The aim is to find, among 13 crystals of two elements, one with a minimum direct gap of 6.164 eV, to within 0.200 eV. Candidates are calculated one after another with HSE06, using Quantum ESPRESSO. Structural relaxation was done first, with PBE, and the calculations here were run on the resulting structures.

For every candidate the mean atomic mass is known in advance. It is given in the table below.

\begin{tabular}{lrr}
\hline
candidate & structure & mean atomic mass (u) \\
\hline
SrS & rock salt & 59.84 \\
Si3N4 & P6\_3/m & 20.04 \\
CdS & wurtzite & 72.23 \\
AlN & wurtzite & 20.49 \\
BeO & wurtzite & 12.51 \\
RbCl & CsCl type & 60.46 \\
YCl3 & ReO3 type & 48.81 \\
NaBr & rock salt & 51.45 \\
YBr3 & ReO3 type & 82.15 \\
BaF2 & fluorite & 58.44 \\
La2O3 & P-3m1 & 65.16 \\
BN & zinc blende & 12.41 \\
MgO & P6\_3/mmc & 20.15 \\
\hline
\end{tabular}

The choice is guided by a trend seen earlier for crystals of two elements. Those with a higher mean atomic mass mostly show a smaller minimum direct gap.

1. The search begins with BaF2, whose minimum direct gap is 8.629 eV.
2. The result is too high. We move to a crystal with a higher mean atomic mass, CdS (72.23 u), which gives 1.938 eV.
3. From the last two results, a straight line meets the target at a mean atomic mass of roughly 63.52 u. Among those left, La2O3 is nearest with 65.16 u, and its result is 5.434 eV.
4. Through the last two results a straight line suggests a mean atomic mass near 63.68 u. RbCl, at 60.46 u, is the nearest of the remaining candidates and gives 6.169 eV.

This crystal is the one that was looked for, so the search stops here.